Finding a crystal with a target density among crystals that contain oxygen

Suppose we need a density of 7.1 g/cm³, within 0.2 g/cm³, and have 11 crystals that contain oxygen to choose from. Using CHGNet 0.3.0 in the chgnet package, we calculate the density of one candidate after another. Here are the candidates with their known mean atomic mass:

```
candidate,structure,mean atomic mass (u)
Ba2NbFeO6,Amm2,51.9
Ta3VN4O4,Cm,59.5
Ba2ZrTaO6,P4/mmm,64.3
LaLu2BiO6,Pm,79.4
Hf2WSiO8,P2,58.1
Hg3WPb3Sb2O14,P321,81.5
HfTiO4,Pmn2_1,48.4
ZrGeO3,Amm2,42.4
Ti2FeNiO6,R3,30.6
GeO2,P3_221,34.9
Cr3O,P-31c,43.0
```

In earlier results for crystals that contain oxygen, the density mostly rises with the mean atomic mass, so a higher mean atomic mass points to a higher density. This guides our choice.

We start with LaLu2BiO6. Its density comes out as 9.0 g/cm³. Since the value is too high, the next candidate has a lower mean atomic mass: Ta3VN4O4 with 59.5 u, giving 7.4 g/cm³. From the last two results, a linear estimate gives a mean atomic mass of about 55.8 u. We take Hf2WSiO8, the nearest remaining crystal at 58.1 u, and get 8.6 g/cm³. This is a step in the wrong direction: Hf2WSiO8 breaks the rule of thumb. More than mean atomic mass matters here, and we keep looking. To come down, we choose Cr3O, whose mean atomic mass is lower, at 43.0 u. Its result is 7.1 g/cm³. That is close enough to the target of 7.1 g/cm³, so this crystal is the answer.